# Searching films with (11-20) faces for one with the wanted surface energy

To find a crystal with a surface energy of 0.6 J/m² (within 0.1 J/m²) among 16 films with (11-20) faces, I ran PET-OMat-S calculations in UPET, one candidate after another. The table below gives the mean nearest-neighbour distance for each candidate, taken from earlier calculations.

| candidate | crystal structure | film | mean nearest-neighbour distance (Å) |
|---|---|---|---|
| Si3PbC4(11-20) | P3m1 | 4.8 Å | 1.85 |
| Al4CuRu(11-20) | R-3m | 8.2 Å | 2.47 |
| AuSnBi(11-20) | P3m1 | 6.3 Å | 2.84 |
| Al6NiPt3(11-20) | P3m1 | 6.2 Å | 2.50 |
| CoAg(11-20) | WC type | 9.3 Å | 2.49 |
| Hf4C3N(11-20) | R-3m | 8.1 Å | 2.20 |
| Si3GeSnC3(11-20) | P3m1 | 6.7 Å | 1.94 |
| CoPd(11-20) | R-3m | 7.9 Å | 2.51 |
| Ti4CrFe2Ni(11-20) | R3m | 10.6 Å | 2.48 |
| GaInSbAs(11-20) | R3m | 4.3 Å | 2.56 |
| Al4CoRu(11-20) | R-3m | 4.1 Å | 2.38 |
| HfTaN2(11-20) | P-6m2 | 6.1 Å | 2.09 |
| CuAgAuSn(11-20) | P3m1 | 4.2 Å | 2.62 |
| LaCuGe(11-20) | P6_3/mmc | 4.3 Å | 2.61 |
| LaAlO3(11-20) | R-3c | 8.0 Å | 1.98 |
| YSc(11-20) | WC type | 6.9 Å | 3.25 |

I chose candidates with one trend in mind: in earlier results for films with (11-20) faces, those with a larger mean nearest-neighbour distance tend to have a lower surface energy. Al6NiPt3(11-20) was calculated first and gave a surface energy of 1.4 J/m². Since the result is above the target, I picked AuSnBi(11-20), whose mean nearest-neighbour distance is larger, at 2.84 Å. It came out at 0.4 J/m². Fitting a straight line to the last two results gives a mean nearest-neighbour distance of 2.77 Å or so for the target. Among the rest, CuAgAuSn(11-20) is closest at 2.62 Å, and its value came to 0.7 J/m². This crystal fits the target, so no further candidates needed checking.